The task is to pick, from 16 indium-doped crystals, the one whose substitution energy is 1.1 eV within 0.1 eV. We work through the candidates one by one, using PBE in VASP 6.6.1.

The table below lists the change in volume per atom of each candidate, taken from earlier calculations.

```
candidate   crystal structure                                                             defect  change in volume (%)
SrHfSb2Te2               P4mm                                         In-doped, cell of 24 atoms                  0.73
Ge2SnTeSe2               P3m1                                         In-doped, cell of 24 atoms                 -0.85
Mg2CdAsP                 P3m1                                         In-doped, cell of 30 atoms                  1.12
PtSb2                    Pa-3                                         In-doped, cell of 24 atoms                  0.37
Sr3CrN3                P6_3/m                                         In-doped, cell of 28 atoms                  1.74
La2Mg17              P6_3/mmc                                         In-doped, cell of 38 atoms                 -0.23
LiMg2Pt                  R-3m  In-doped, +2% biaxial strain in the (111) plane, cell of 32 atoms                  0.87
ScCuSi                  P-62m                                         In-doped, cell of 27 atoms                  2.45
Sn2TeS3                  Ima2                                         In-doped, cell of 24 atoms                 -1.91
ZnAl                     R-3m                                         In-doped, cell of 32 atoms                  2.35
CdSiAs2                 I-42d                                         In-doped, cell of 32 atoms                  1.13
Mg2Pb            antifluorite                                         In-doped, cell of 24 atoms                  1.82
VZn3               Cu3Au type                                         In-doped, cell of 32 atoms                  1.74
IrRu                     R-3m                                         In-doped, cell of 32 atoms                  1.22
LaNi2SiSn                I4mm                                         In-doped, cell of 25 atoms                  2.77
ZnPd                   P4/mmm                                         In-doped, cell of 32 atoms                  2.01
```

For indium-doped crystals, earlier results suggest that a larger change in volume per atom usually goes with a higher substitution energy. This helps us decide which candidate to try.

First up is In-doped ZnPd, for which we obtain 1.8 eV.

We are above the target, so we go to In-doped LiMg2Pt, whose change in volume per atom of 0.87 % is smaller. This gives 0.6 eV.

If the change in volume per atom and the result were linked by a straight line, the target would sit at about 1.34 %. We choose In-doped IrRu, whose change in volume per atom of 1.22 % is closest, and get 1.1 eV.

This crystal matches the target closely enough, and the search is complete.